For BaCd2P2 (P-3m1), the biaxial strain in the (0001) plane required to bring the volume per atom to 25.233 Å³, within 0.040 Å³, was established by a series of PBE calculations with VASP 6.6.1. No runs are possible at settings other than -2.4, -1.6, -0.8 and 0 %.

At 0 %, a value of 26.083 Å³ was obtained. The value obtained so far was too high. Since stretching a crystal usually gives it more volume, the search moved to -1.6 %, which gave 25.516 Å³.

Linear estimation from the last two runs gives approximately -2.40 %. The calculation was therefore performed at -2.4 %, the nearest setting available, and gave 25.233 Å³. This is within the tolerance, and the search was therefore ended.